Which of the crystals of three elements has the mean nearest-neighbour distance we want

Which of these 12 crystals of three elements has a mean nearest-neighbour distance of 2.504 Å, within 0.040 Å? We find out by calculating mean nearest-neighbour distance for one candidate after another with PBE in the unnamed plane-wave code. The table below gives the mean atomic mass for all candidates, known in advance.

```
candidate,structure,mean atomic mass (u)
TiNbRu2,P4/mmm,85.73
SrCd2As2,P-3m1,92.46
ScNbO4,C2/c,33.64
K2BaSi4,Ima2,46.84
Fe3NiPt,P2/m,84.26
GaInSb2,P3m1,107.02
GePbCl4,Pmn2_1,70.27
LaIrSi3,I4mm,83.08
HfSi2N4,Pm,41.53
GaInO3,R3c,46.51
Ga3InO6,Cm,42.00
MnFeCo6,Fm-3m,58.05
```

For crystals of three elements, a higher mean atomic mass has mostly gone with a larger mean nearest-neighbour distance in earlier results, so that's a useful guide here.

The first candidate is SrCd2As2, which gives 2.843 Å. The value being too high, the search turns to GePbCl4, which has a lower mean atomic mass (70.27 u). Its calculated value is 2.643 Å. Fitting a straight line through the last two results, we'd want a mean atomic mass of roughly 54.85 u. MnFeCo6 comes closest among the rest at 58.05 u. It gives 2.505 Å. That's within the tolerance of the target, so we have found our crystal.